Finding the biaxial strain in the (0001) plane at which Zn3CdSeS3 (P3m1) reaches a given mean nearest-neighbour distance

At which biaxial strain in the (0001) plane does the mean nearest-neighbour distance of Zn3CdSeS3 (P3m1) reach 2.392 Å, within 0.002 Å? PBEsol calculations in Quantum ESPRESSO answer this. Calculations are available only at the following settings: 0, +1.5, +3 and +4.5 %.

A first run is made at 0 %. It gives 2.359 Å. The value so far is too low. Since stretching a crystal usually moves its atoms apart, the next run uses +3 %, which gives 2.381 Å. Drawing a straight line through the last two results puts the target near +4.5 %. At +4.5 %, the nearest setting, the value is 2.391 Å. The target of 2.392 Å is thus met within the tolerance, and the search stops here.